### Volume per atom of MgAg3 (Cu3Au type) as a function of biaxial strain in the (001) plane

At which biaxial strain in the (001) plane does the volume per atom of MgAg3 (Cu3Au type) come to 17.07 Å³, within 0.01 Å³? Calculations with WC, performed in SIESTA, are used to answer this. Calculations are available only at the following settings: -2.4, -1.6, -0.8 and 0 %.

An initial run is made at 0 % and gives 17.25 Å³. With the result too high, the next setting is chosen on the side indicated by physics: stretching a crystal usually gives it more volume. The run at −0.8 % returns 17.19 Å³.

From a straight line through the previous two points, the target should be reached at roughly −2.40 %. The next run, at −2.4 %, gives 17.07 Å³. This meets the tolerance, and the search is complete after three runs.